We want to find the pressure that brings the minimum direct gap of KNO3 (R3m) to 5.17 eV, give or take 0.01 eV, using HSE06@PBE in GPAW. Before these calculations, all structures had been relaxed with PBEsol. Runs can be done at 0, 4, 8 and 16 GPa, but not at any setting in between or beyond.

The search begins at 16 GPa, with a result of 5.02 eV.
The value from the first run, taken at one end of the settings, is too low. Settings on one side are all that is left to try. Next comes 8 GPa, giving 5.08 eV.
A linear estimate from the last two runs points to about -4.0 GPa. We use 0 GPa, the nearest setting we can run, and obtain 5.17 eV.
That falls close enough to 5.17 eV, and the search is done.